Si7Ge3C4 (R3m): finding the pressure that gives the wanted lattice parameter c

This search looks for the pressure giving Si7Ge3C4 (R3m) a lattice parameter c of 72.842 Å, with a tolerance of 0.020 Å. Each run is an LDA calculation in CP2K 2026.2. Worth bearing in mind that runs are limited to 0, 0.5, 1 and 1.5 GPa.

We begin at 0 GPa, which gives 72.992 Å. Current result too high. Physically, pressure usually shortens the lattice parameters. That points towards 0.5 GPa, which returns 72.853 Å. This meets the target of 72.842 Å to within the tolerance, and the search ends.